# Target transverse strain of Re (hcp): scan over strain along [1-100] under uniaxial stress

Calculations with PBE in CP2K 2026.2 were run for Re (hcp) to find the strain along [1-100] under uniaxial stress giving a transverse strain of -0.449 %, within 0.050 %. The available settings were -1.6, -0.8, +0.8 and +1.6 %, and no runs were made at other values.

At +0.8 %, the first calculation gave -0.231 %.

The result was too high, and it is known that a crystal that is stretched in one direction usually shrinks across it. The search therefore moved to +1.6 %, which gave -0.457 %. That result was close enough to -0.449 %, so the search stopped after two runs.